The question in this section is which of 8 point defects in crystals that contain silicon has a maximum gap near the Fermi level of 0.62 eV, to within 0.09 eV. The maximum gap near the Fermi level was calculated one candidate at a time with HSE06 in the unnamed plane-wave code. The distance to the site's neighbours of each candidate is already known from earlier calculations and is listed in the table below.

| candidate | crystal structure | defect | mean distance to neighbours (Å) |
|---|---|---|---|
| BaSi2 | Pnma | Pt-doped, cell of 24 atoms | 2.50 |
| Si2N2O | Cmc2_1 | 8.33% Sb | 2.43 |
| Ag2HgSiSe2S2 | C2 | Cl-doped, cell of 32 atoms | 2.09 |
| Si | Cmcm | Fe-doped, cell of 36 atoms | 2.28 |
| HfSiO4 | I4_1/amd | 12.5% V | 2.10 |
| In2Si2O7 | C2/m | Ag-doped, cell of 33 atoms | 2.18 |
| Cu2HgSiTe4 | I-42m | Sb-doped, cell of 40 atoms | 2.84 |
| Sr3SiO | Pnma | P-doped, cell of 40 atoms | 2.80 |

Among point defects in crystals that contain silicon, previous results show that the maximum gap near the Fermi level is mostly smaller where the distance to the site's neighbours is larger, so the choice was guided by the distance to the site's neighbours. The calculation for Si2N2O with 8.33% Sb, the first candidate, gives 2.90 eV. Since the result is too high, I moved to Sb-doped Cu2HgSiTe4, whose distance to the site's neighbours is larger at 2.84 Å, and this gives 0.53 eV. This is close enough to 0.62 eV to meet the tolerance, so this crystal is the one that was wanted.